# Searching among crystals of three elements for a chosen minimum direct gap

The task is to pick, from 11 crystals of three elements, a crystal with a minimum direct gap of 2.984 eV within 0.200 eV. We calculate the minimum direct gap with WC in GPAW, one candidate at a time. Before these calculations, all structures were relaxed with PBEsol. The mean atomic mass of each candidate is already known and is listed below.

| candidate | mean atomic mass (u) |
|---|---|
| HfTiO4 (R-3m) | 48 |
| Zn6TeS5 (P31m) | 57 |
| CaAs2O6 (P-31m) | 32 |
| Al2SbP (R3m) | 52 |
| NaMgF3 (Pnma) | 21 |
| ScInO3 (C2/m) | 42 |
| ZnCO3 (R-3c) | 25 |
| AlGaO3 (R3m) | 29 |
| WPbO5 (I4mm) | 67 |
| Ge3PbTe4 (Cm) | 117 |
| Al3InO6 (R3) | 29 |

The choice is guided by a trend seen in earlier results for crystals of three elements: a higher mean atomic mass mostly comes with a smaller minimum direct gap.

Starting with WPbO5, we obtain 0.801 eV. Since the result is too low, we move to CaAs2O6, whose mean atomic mass of 32 u is lower. Its result is 3.870 eV. Joining the two most recent results by a straight line, the target should lie at a mean atomic mass of roughly 42 u. We therefore try ScInO3 (42 u) and obtain 2.955 eV. This is the crystal we wanted, and the search ended after three runs.